Finding a crystal with a set maximum zone-centre phonon frequency without LO shift among crystals that contain chromium

Which of 9 crystals that contain chromium has a maximum zone-centre phonon frequency without LO shift of 391 cm⁻¹, within 8 cm⁻¹? We calculate the maximum zone-centre phonon frequency without LO shift one candidate at a time with PBEsol in VASP 6.6.1. The mean atomic mass of each candidate is already known and listed below:

| candidate | mean atomic mass (u) |
|---|---|
| Cr2Ga (I4/mmm) | 57.91 |
| Cr3Ge (Pm-3n) | 57.15 |
| Cr3Ga (Pm-3n) | 56.43 |
| CrPb2 (P6_422) | 155.47 |
| Cr2In (I4/mmm) | 72.94 |
| CrSn2 (P6_422) | 96.47 |
| Cr2Tl (I4/mmm) | 102.79 |
| Cr3Si (Pm-3n) | 46.02 |
| Cr2Al (I4/mmm) | 43.66 |

Among crystals that contain chromium, a higher mean atomic mass has mostly gone with a lower maximum zone-centre phonon frequency without LO shift in earlier results, and this guides which candidate we try. The calculation for Cr2In, our first candidate, gives a maximum zone-centre phonon frequency without LO shift of 346 cm⁻¹. The result is below the target, which points to a crystal with a lower mean atomic mass. For Cr3Ge, with a mean atomic mass of 57.15 u, the value obtained is 331 cm⁻¹. Contrary to the rule of thumb, Cr3Ge takes us further from the target. The mean atomic mass is clearly not the only factor, and we continue. Because the result is too low, Cr2Al is calculated next. Its mean atomic mass of 43.66 u is lower, and it yields 394 cm⁻¹. At 394 cm⁻¹, the result for Cr2Al meets the target of 391 cm⁻¹. In total we needed three runs.